The goal is a maximum zone-centre phonon frequency without LO shift of 985.4 cm⁻¹, within 2.0 cm⁻¹, for ThB12 (Fm-3m). The setting to adjust is the pressure, and each run uses r2SCAN in the unnamed plane-wave code. For this exercise, the available settings are limited to 0, 2.5, 5 and 10 GPa.

We start at 0 GPa and obtain 959.3 cm⁻¹. Since the starting setting was an extreme one and its result came out too low, the search can only move in one direction. Trying 2.5 GPa gives 972.3 cm⁻¹. Drawing a straight line through the last two results gives an estimate of about 5.0 GPa. We run at 5 GPa, the nearest available setting, and get 984.9 cm⁻¹. This result lies within the tolerance, and the search ends here.